The question here is at which pressure the density of ScTaPb2O6 (P4/mmm) reaches 9.211 g/cm³, within 0.020 g/cm³, and calculations with r2SCAN in VASP 6.6.1 are used to answer it. The search is confined to the settings 0, 2, 4 and 8 GPa, since these are the only ones at which a run can be made.

The search opens with a run at 0 GPa, which gives 9.065 g/cm³. It is known that pressure raises the density. With the current value too low, this fixes the side on which the search must continue, and the run with 4 GPa returned 9.265 g/cm³. Taking the last two results as lying on a straight line gives an estimate of about 2.9 GPa for the target. The closest setting available is 2 GPa, where the calculation gives 9.167 g/cm³. Although the results for 2 GPa and 4 GPa, which are neighbours among the available settings, bracket 9.211 g/cm³, neither falls within the tolerance, and the search closes without success. The closer result belongs to 2 GPa, at 9.167 g/cm³, and a linear interpolation places the target at roughly 2.9 GPa.